Which of 12 crystals of four elements has a Young's modulus of 192.8 GPa, within 8.0 GPa? To find out, I calculated the Young's modulus with MACE-MPA-0 in MACE 0.3.16 for one candidate after another. The table below lists the volume per atom of each candidate, taken from earlier calculations.

| candidate | volume per atom (Å³) |
|---|---|
| GaCuPtAs (P3m1) | 16.963 |
| NbCr2WN2 (P4mm) | 11.048 |
| Sn4TeSe2S5 (Cm) | 26.282 |
| SiGeSN2 (Cm) | 14.970 |
| MnCo2NiB4 (Pm) | 7.894 |
| HfV2Si3C6 (P31m) | 11.589 |
| BaCaNb2O6 (P4mm) | 13.854 |
| Si2CSO (Cc) | 15.945 |
| Ga2Fe3Co3Ag2 (P4mm) | 13.613 |
| MgHg5Se3S3 (Pm) | 28.385 |
| Sr2MgMoO6 (Fm-3m) | 12.810 |
| Ba2BiAsO6 (Fm-3m) | 15.075 |

Earlier results show that, among crystals of four elements, a larger volume per atom mostly goes with a lower Young's modulus. This guided which candidate I tried next.

I started with Ga2Fe3Co3Ag2, whose Young's modulus came out as 120.6 GPa. The result was below the target, so the next run was MnCo2NiB4, with its smaller volume per atom of 7.894 Å³. It gave 317.5 GPa. A straight line through the last two results puts the target at a volume per atom of about 11.516 Å³. Of the candidates left, HfV2Si3C6 comes nearest with 11.589 Å³, and it gave 210.2 GPa. The last two results place the target at a volume per atom of about 12.188 Å³ on a straight line. Nearest among the remaining crystals is Sr2MgMoO6 (12.810 Å³), which gave 193.8 GPa. Sr2MgMoO6 gives 193.8 GPa, close enough to 192.8 GPa. In total I needed four runs.